**Search over biaxial strain in the (0001) plane for a target density in Ga8Se5S3 (P3m1)**

Sought here is the biaxial strain in the (0001) plane that gives Ga8Se5S3 (P3m1) a density of 4.59 g/cm³ within 0.01 g/cm³. The values come from r2SCAN+D3(BJ) in GPAW. Sampling is restricted to -1, 0, +1 and +2 %, with nothing in between.

A first calculation at 0 % returns 4.65 g/cm³. The value so far is too high. Since stretching a crystal usually lowers its density, the next run moves to +2 %, which gives 4.53 g/cm³. Drawing a straight line through the last two points puts the target near +1.0 %, so +1 % comes next and gives 4.59 g/cm³. The target of 4.59 g/cm³ is met within the tolerance, and the search is complete after three runs.